We want to find, among 13 crystals that contain tungsten, one with a shear modulus of 57 GPa give or take 5 GPa. Each candidate is calculated in turn using UPET with PET-OMat-S.

The table below lists the formation energy of each candidate, taken from earlier calculations.

| candidate | formation energy (eV/atom) |
|---|---|
| Ta4WC5 (Immm) | -0.45 |
| CrW3Mo2N6 (R3) | -0.39 |
| TiRu2W (P4/mmm) | -0.27 |
| HfTi2WSi4 (Pm) | -0.58 |
| Ta2CrW3C6 (Cm) | -0.15 |
| Co4WMo (F-43m) | 0.02 |
| NbVWSi6 (I4mm) | -0.39 |
| Nb2NiWMo4 (P4/nmm) | 0.08 |
| HfTaWC3 (I4mm) | -0.47 |
| W5Ge3 (P6_3/mcm) | 0.33 |
| WMo3 (P2/m) | -0.01 |
| WMoSiC (Pmm2) | 0.00 |
| RuWN2 (P6_3/mmc) | 0.02 |

In earlier results for crystals that contain tungsten, the shear modulus was mostly lower where the formation energy was higher. We use that to pick the next candidate.

First up is Ta4WC5. The calculation gives a shear modulus of 172 GPa. Too high, so we pick a candidate with a higher formation energy. Nb2NiWMo4 has 0.08 eV/atom and gives 75 GPa. That is too high, so we move to a crystal with a higher formation energy: W5Ge3, at 0.33 eV/atom. It gives 59 GPa. Since the value is within the tolerance, this is the crystal the search was meant to find.